Finding the biaxial strain in the (0001) plane at which Ti4WC5 (R-3m) reaches a chosen volume per atom

Using UPET 0.3.1 and PET-OMat-S, we search for the biaxial strain in the (0001) plane at which Ti4WC5 (R-3m) reaches a volume per atom of 10.03 Å³ within 0.02 Å³. Calculations are available only at the following settings: -2.25, -1.5, -0.75 and 0 %.

The first run, at 0 %, gives 10.24 Å³.

Physics tells us that stretching a crystal usually gives it more volume. With the current value too high, the search moves to -1.5 %, which gives 10.03 Å³.

This is within the tolerance, so the search ends.